### Search among crystals that contain zinc for a given elastic constant C12

Among 11 crystals that contain zinc, we search for one with an elastic constant C12 of 45.4 GPa, within 3.0 GPa. Candidates are calculated one at a time with MACE-MPA-0 in MACE 0.3.16. Earlier calculations give the mean nearest-neighbour distance of each candidate, listed below.

```
candidate              mean nearest-neighbour distance (Å)
Mg3ZnSn2O8 (R-3m)                                    2.026
Zn3Tl2TeN2 (P6/mmm)                                  2.329
ZnCdCu2O4 (P4/mmm)                                   2.213
Li4ZnP2 (R-3m)                                       2.424
MgZn4O5 (I-4)                                        1.995
Zn2Cd2HgS5 (R3m)                                     2.456
ZnGeSe3 (R-3)                                        2.454
Mg3Zn4CdO8 (P3m1)                                    2.003
ZnAlPd (half-Heusler)                                2.576
Ca3ZnO (Pm-3m)                                       2.626
Zn3SiSe (P3m1)                                       2.467
```

The choice is guided by earlier results for crystals that contain zinc: where the mean nearest-neighbour distance is larger, the elastic constant C12 is mostly lower. The search begins with ZnGeSe3, at 49.0 GPa. Since the value exceeds the target, Zn3SiSe follows, with a larger mean nearest-neighbour distance (2.467 Å) and a result of 44.0 GPa. The result meets the target of 45.4 GPa within tolerance, and the search ends with this crystal after two runs.